Goal: find one of 15 crystals of space group P-43m that contain germanium with a band gap of 0.776 eV, within 0.040 eV. Candidates are calculated one by one with PBEsol in Quantum ESPRESSO. The following table gives the known formation energy of the candidates. All values are from earlier calculations.

| candidate | formation energy (eV/atom) |
|---|---|
| Li4Al4Si3Ge | -0.24 |
| Ti4Ni4SiGe3 | -0.77 |
| Zr3Ge4Sn | 0.33 |
| Hf3Ge4Sn | 0.41 |
| V4Co4Si3Ge | -0.57 |
| Ge4SnPb3 | 0.23 |
| ZrPtGe | -0.59 |
| Ti4Pd3PtGe4 | -0.72 |
| Ti4Ni4Si3Ge | -0.81 |
| Li4Al4SiGe3 | -0.28 |
| Si3Ge4Sn | 0.06 |
| Ge3P4 | 0.02 |
| V4Co4SiGe3 | -0.49 |
| Zr3GeO8 | -3.10 |
| Ti4PdPt3Ge4 | -0.84 |

The choice follows a trend seen in earlier results for crystals of space group P-43m that contain germanium. When the formation energy is higher, the band gap is mostly smaller.

We start with ZrPtGe. It gives 0.000 eV. This is too low. So a crystal with a lower formation energy is next: Ti4PdPt3Ge4, with -0.84 eV/atom. It gives 0.876 eV. The last two results give a linear estimate: a formation energy of about -0.81 eV/atom. Of the candidates left, Ti4Ni4Si3Ge is closest, at -0.81 eV/atom. It gives 0.761 eV. The search is complete. This is the crystal it was looking for.